### Pressure as a control parameter for the band gap of Sr2Cl2O (Cmmm)

Calculations at the PBEsol level with FLEUR MaX-R8.1 were used to find the pressure for which the band gap of Sr2Cl2O (Cmmm) equals 3.16 eV to within 0.01 eV. The structures used here were obtained from a preceding relaxation with r2SCAN. The available settings are restricted to 0, 1.5, 3 and 6 GPa.

The first calculation, performed at 0 GPa, yielded 3.36 eV. The first run sat at the edge of the available settings and exceeded the target. The search therefore moved inward to 1.5 GPa, where the result was 3.32 eV. A linear estimate from the previous two runs suggests 7.5 GPa. Accordingly, 6 GPa was chosen as the nearest available setting, yielding 3.16 eV. Agreement within the tolerance was thereby reached after three runs, and the search was ended.